For MgZn2O3 (P3m1), I searched for the biaxial strain in the (0001) plane that brings the mean nearest-neighbour distance to 1.993 Å ± 0.001 Å. All runs used PET-OMat-S in UPET 0.3.1. Only the settings -0.75, 0, +0.75 and +1.5 % are open to me for calculations.

At 0 %, the first result was 1.999 Å.

At this point the result is too high. I know that stretching a crystal usually moves its atoms apart, so the next setting to try is -0.75 %. It gave 1.994 Å.

The result lies within the tolerance of the target, so no further runs are needed.